The task is to find the biaxial strain in its plane at which ZrHf2Se4S2 (single layer) has a mean nearest-neighbour distance of 2.598 Å, within 0.001 Å. Calculations with PBE in the unnamed plane-wave code provide the answer. For this task, you pick your runs from -2, -1, 0, +1 and +2 % and from nothing else.

The search begins at 0 %, which gives 2.612 Å. So far the result is too high. We know that stretching a crystal usually moves its atoms apart. This tells us which side to search, and the next run uses −1 %, which gives 2.605 Å. A linear estimate from the last two runs points to about −2.0 %. You take the closest setting, −2 %, and get 2.598 Å. This lies within the tolerance, so the search stops.